To find where the mean nearest-neighbour distance of YSc2N3 (P-3m1) equals 2.2870 Å within 0.0020 Å, we vary the pressure and calculate each setting with PBE in VASP. We compute this quantity only at 0, 3, 6 and 12 GPa.

At 0 GPa, the calculation yields 2.3112 Å. With the current value too high, we turn to 3 GPa, because pressure usually brings the atoms closer together. This run yields 2.2986 Å. From a linear estimate, the target lies at about 5.8 GPa. The nearest setting we can use is 6 GPa, and it yields 2.2870 Å. This result lies within the tolerance, and the search ends.